## Searching among films with (010) faces that contain tellurium for a crystal with a given ionisation energy

I search 14 films with (010) faces that contain tellurium for an ionisation energy of 5.067 eV, allowing 0.040 eV. One candidate at a time, I compute the ionisation energy with HSE06@PBE in GPAW. The geometries come from a prior relaxation with r2SCAN.

From earlier calculations, the candidates have the following band gaps.

```
candidate         crystal structure    film  band gap (eV)
GeSnTe2(010)                     Cm   6.4 Å          0.880
Ge2TeSe(010)                     Cm  12.1 Å          1.085
Cd2TeSe(010)                 Pmn2_1   8.9 Å          2.001
MgCd2Te2Se(010)                  Cm   9.0 Å          2.517
Zn2BeTeS2(010)                 Imm2   5.9 Å          1.749
Cd2HgTe2S(010)                 Imm2   6.7 Å          1.467
Cd3Te2Se(010)                  Imm2   6.7 Å          2.186
Mg2Zn4Te3S3(010)                 Cm   6.2 Å          3.236
ZnCdHgTe3(010)                 Imm2   9.0 Å          1.793
Zn5HgTe6(010)                    Cm  13.0 Å          2.030
TlAgTe(010)                    Pnma   7.3 Å          1.260
ZnCdTe2(010)                     Cm  11.1 Å          2.167
Mg3ZnCd2Te6(010)                 Cm   6.8 Å          2.612
BeCd4Te3Se2(010)                 Cm   4.3 Å          2.858
```

Earlier results for films with (010) faces that contain tellurium show that those with a larger band gap mostly have a higher ionisation energy. I use this to choose the next candidate.

My first choice is Cd2TeSe(010), which gives 5.935 eV. The result is above the target. Next I try GeSnTe2(010), whose band gap is smaller (0.880 eV), and obtain 4.926 eV. A linear estimate from the last two results gives a band gap of about 1.037 eV. The closest remaining candidate is Ge2TeSe(010) (1.085 eV), which yields 5.065 eV. The result for Ge2TeSe(010), 5.065 eV, reaches the target of 5.067 eV after three runs in total.